At which biaxial strain in the (0001) plane does the mean nearest-neighbour distance of Si5Ge2Sn3 (R3m) come to 2.4597 Å, within 0.0010 Å? This is determined by calculations with PBEsol in VASP 6.6.1. Runs can only be made at the following settings: -4.5, -3, -1.5 and 0 %.

The first run, at −1.5 %, gives 2.4505 Å. Status: the value is too low. It is known that stretching a crystal usually moves its atoms apart. Setting 0 % lies on the side this indicates, and its result is 2.4604 Å. That meets the target of 2.4597 Å within the set tolerance, so no further runs are needed. Interpolation gives approximately −0.11 % for an exact value of 2.4597 Å.